Finding a target bulk modulus among crystals that contain arsenic

Which of 11 crystals that contain arsenic has a bulk modulus of 152.91 GPa, within 5.00 GPa? We calculate the bulk modulus with PBEsol in the unnamed code, one candidate at a time.

The following table collects the mean nearest-neighbour distance of the candidates, as earlier calculations give it.

```
candidate   structure  mean nearest-neighbour distance (Å)
GaInAsP            Pm                                 2.46
B6AsN5           P31m                                 1.62
Sr2NiCuAs2      P-6m2                                 2.65
Li5TiAs2N      P4/mmm                                 2.19
Ga6AsN5          P31m                                 1.99
AlGa3Sb3As         Cm                                 2.55
AlIn3Sb3As       Amm2                                 2.69
AlInAsP          P3m1                                 2.47
GaInAs2        Pmn2_1                                 2.49
Al2AsP           R-3m                                 2.55
ZrHfAsC          P3m1                                 2.42
```

Earlier results for crystals that contain arsenic show that those with a larger mean nearest-neighbour distance mostly have a lower bulk modulus, and this guides the choice of the next candidate.

For GaInAs2, the first candidate, the calculated bulk modulus is 61.20 GPa. The result lies below the target. We therefore turn to Li5TiAs2N, whose mean nearest-neighbour distance of 2.19 Å is smaller, and obtain 66.54 GPa. The value falls short, so the search moves to a smaller mean nearest-neighbour distance. Ga6AsN5, at 1.99 Å, returns 154.82 GPa. With this result, the search has found the crystal it needs.